# Exercise: finding a wanted c-axis phonon-limited resistivity at 300 K among crystals that contain tantalum

We are given 9 crystals that contain tantalum. We look for one whose c-axis phonon-limited resistivity at 300 K equals 13.89 μΩ cm to within 1.00 μΩ cm. Each candidate is calculated separately with PBEsol in the unnamed plane-wave code.

The table lists the Drude plasma energy of each candidate. These values come from earlier calculations.

| candidate | structure | Drude plasma energy (eV) |
|---|---|---|
| TaAs2 | I4/mmm | 8.3 |
| TaW2Mo | P4mm | 7.3 |
| TaAlCoIr | P4mm | 5.4 |
| TaVWC2 | R3m | 5.6 |
| TaW2Mo | P4/mmm | 7.0 |
| TiTaV2Ge2 | P4mm | 3.7 |
| ZrTaSi2 | P4/mmm | 4.3 |
| TaAl5 | R32 | 3.8 |
| TaCo2Ru | P4/mmm | 5.3 |

Earlier results for crystals that contain tantalum show a trend. Those with a higher Drude plasma energy mostly have a lower c-axis phonon-limited resistivity at 300 K. We use this to guide the choice.

We start with TaW2Mo (P4/mmm). The calculation gives 4.01 μΩ cm. We are below the target. We therefore move to a lower Drude plasma energy. The candidate TaAlCoIr has 5.4 eV and gives 12.24 μΩ cm. A straight line through the last two results puts the target at a Drude plasma energy of about 5.1 eV. Of the remaining crystals, TaCo2Ru comes nearest, with 5.3 eV. It gives 13.85 μΩ cm. This is within the tolerance. So this crystal is the one we were looking for.